The question is which of 8 crystals that contain phosphorus has a formation energy within 0.0300 eV/atom of -0.4320 eV/atom. Calculations with PBEsol in Quantum ESPRESSO 7.5 are made for one candidate after another. The volume per atom of each candidate is known from earlier calculations. The following table lists these values.

| candidate | structure | volume per atom (Å³) |
|---|---|---|
| Ga3InP4 | P3m1 | 21.336 |
| Al4PN3 | Pm | 12.496 |
| Nb5P6 | P6_3/mcm | 16.394 |
| Al2GaBi2P | Imm2 | 27.483 |
| AlInAsP | Pmm2 | 23.989 |
| ZrMoP2 | Imm2 | 15.934 |
| NiPdP | P-62m | 12.256 |
| GaIn3AsP3 | Amm2 | 24.643 |

Among crystals that contain phosphorus, a larger volume per atom mostly goes with a higher formation energy, as earlier results show. The search uses this to choose the next candidate.

Beginning with Al4PN3, the calculated formation energy is -1.0558 eV/atom.

Since the result is too low, Ga3InP4 is chosen next for its larger volume per atom of 21.336 Å³. It yields -0.3236 eV/atom.

The result is above the target. The next candidate, Nb5P6, has a smaller volume per atom of 16.394 Å³ and gives -0.7465 eV/atom.

The three runs did not yield a crystal that meets the target of -0.4320 eV/atom. On the basis of the results and the search rule, such a crystal would have a volume per atom between 16.394 Å³ and 21.336 Å³. There is no remaining candidate in that range. The closest value obtained was -0.3236 eV/atom, for Ga3InP4.